The task is to find the share of In replaced by Al that gives GaInSb2 (Cm) a band gap of 0.49 eV. The result may differ from the target by 0.03 eV. Each run uses r2SCAN in VASP 6.6.1. The structures used here were not relaxed with the same method. Their relaxation had been done with PBEsol. We can run calculations at the following settings only: 0, 50, 75 and 100 %.

The first run is at 0 %. It gives 0.00 eV. The first run was made at a setting at one end of the range, and its value was too low, so only settings on one side remain. The next run therefore uses 50 %, which gives 0.26 eV.

A linear estimate from the last two runs puts the target near 94 %. The closest setting that can be used is 100 %. The run there gives 0.64 eV. Drawing a straight line through the last two results gives about 80 % for the target. The nearest setting available is 75 %. It yields 0.49 eV. That meets the target of 0.49 eV. No further runs are needed.